# Finding the thickness of a film with (010) faces that gives Al2GaN3 (Imm2) a set minimum direct gap

Quantum ESPRESSO calculations with PBEsol guide the search. The target is a minimum direct gap of 2.528 eV for Al2GaN3 (Imm2), within 0.020 eV. We vary the thickness of a film with (010) faces. Only a fixed set of settings is available: 4.7, 9.4, 14.1 and 18.7 Å.

The first run, at 9.4 Å, gives 2.444 eV. The result lies too low. A single run cannot show the trend. We test 18.7 Å and get 2.577 eV. Between 9.4 Å and 18.7 Å the value crosses the target. At 14.1 Å, inside this range, we find 2.517 eV. This meets the target of 2.528 eV. The search ends.